### Finding the strain along [001] under uniaxial stress that gives GeSn3O8 (Cmmm) a chosen volume per atom

Wanted is the strain along [001] under uniaxial stress at which the volume per atom of GeSn3O8 (Cmmm) comes to 11.779 Å³, give or take 0.005 Å³. The answer comes from calculations with PBE in Quantum ESPRESSO. The available settings are limited to -3, -2, -1 and 0 %.

The first run is at 0 % and gives 11.847 Å³. So far the value is too high. It is known that stretching a crystal usually gives it more volume. This points to -1 % as the next setting. The result is 11.814 Å³.

A linear estimate from the last two runs puts the target at about -2.1 %. The closest setting on offer is -2 %. It gives 11.782 Å³. This is within the tolerance of the target. The search ends with three runs in total.